Finding a crystal with a given density among crystals of three elements

Using PBE in CP2K 2026.2, I calculate the density of 9 crystals of three elements one at a time until one reaches 5.2 g/cm³ within 0.3 g/cm³.

The table below lists the mean atomic mass of each candidate, which is already known.

```
candidate          mean atomic mass (u)
Ta3P2C (R32)                      102.8
Hf5C2N3 (I4/mmm)                   95.8
InSi2N (P6_3/mmc)                  46.2
CdHg2Te3 (C2)                     149.4
Zr4C3N (R-3m)                      51.9
Al2PtRh (P4/mmm)                   88.0
Sc2SeO2 (I4/mmm)                   40.2
HfSnO4 (P-4m2)                     60.2
BaCdF4 (R-3m)                      54.3
```

In earlier results for crystals of three elements, the density was mostly higher when the mean atomic mass was higher. This guides the search.

1. I start with Ta3P2C, which gives 11.8 g/cm³.
2. Above the target. A crystal with a lower mean atomic mass comes next, Sc2SeO2 with 40.2 u, giving 4.4 g/cm³.
3. Linear estimate from the last two runs: a mean atomic mass of about 47.0 u. Of those left, InSi2N (46.2 u) is nearest and gives 5.0 g/cm³.

This crystal meets the target, and I end the search.